Using PBEsol as run in Quantum ESPRESSO 7.5, calculations are performed for Ba2LaSbO6 (R-3) at several values of the biaxial strain in the (0001) plane until its mean nearest-neighbour distance lies within 0.001 Å of 2.179 Å. Runs can be carried out only at -1.5, -1, -0.5 and 0 %, so the answer has to be found among these settings.

As a starting point, a run at 0 % yields 2.193 Å. So far the value is too high. Since stretching a crystal usually moves its atoms apart, the next setting should lie on the side that corrects this, and −0.5 % was chosen. It gave 2.188 Å. A linear estimate from the last two points puts the target at roughly −1.40 %. The next run is therefore made at −1.5 %, the nearest available setting, and gives 2.179 Å. This result lies close enough to the target, so no further runs are needed.